We determine the strain along [100] under uniaxial stress at which the volume per atom of SnSiO4 (P2_1) reaches 14.688 Å³ within 0.020 Å³, using PBEsol calculations in VASP 6.6.1. Calculations are available only at the following settings: 0, +1.2, +2.4 and +3.6 %.

An initial run at +1.2 % gives 14.818 Å³. It is known that stretching a crystal usually gives it more volume. As the value so far is too high, the search moves to 0 %, which gives 14.693 Å³. This lies within the tolerance, and the search ends.